We want the biaxial strain in the (001) plane at which HfTiN2 (C2) has a density of 10.25 g/cm³, within 0.03 g/cm³. The calculations for this are done with PBEsol in the unnamed plane-wave code. We can only run the calculations at the following settings: -2.4, -1.2, 0, +1.2 and +2.4 %. Values in between are not available.

Our first run is at 0 %. It gives 10.11 g/cm³.

The value so far is too low. Since stretching a crystal usually lowers its density, the next run uses -1.2 %, and it gives 10.25 g/cm³. This result is within the tolerance, and we are done after two runs.